## Selection of a crystal with a specified minimum optical phonon frequency from crystals with the half-Heusler structure

It was to be determined which of 13 crystals with the half-Heusler structure has a minimum optical phonon frequency of 154 cm⁻¹ within 4 cm⁻¹. Candidates were calculated one after the other using the unnamed plane-wave code at the r2SCAN level.

From earlier calculations, the following values of mean nearest-neighbour distance are available for the candidates.

```
candidate,mean nearest-neighbour distance (Å)
ZrPtSi,2.6443
ZrPtSn,2.7616
ThNiSn,2.8411
RbAgSe,3.1246
ThPdSn,2.9354
HfRhSb,2.7130
CuAgSn,2.6516
LuPtSb,2.8117
CePdSn,2.8965
TaIrGe,2.5910
PdRuGe,2.4898
HfPtSn,2.7474
ZnGaAu,2.6166
```

Earlier results for crystals with the half-Heusler structure show that those with a larger mean nearest-neighbour distance mostly have a lower minimum optical phonon frequency. This is used to guide the choice of candidates. A first calculation for CePdSn gave 108 cm⁻¹. The value falls short of the target. Accordingly, HfPtSn, whose mean nearest-neighbour distance is smaller at 2.7474 Å, was calculated next and yielded 153 cm⁻¹. This crystal is therefore the one that was sought, and the search is ended.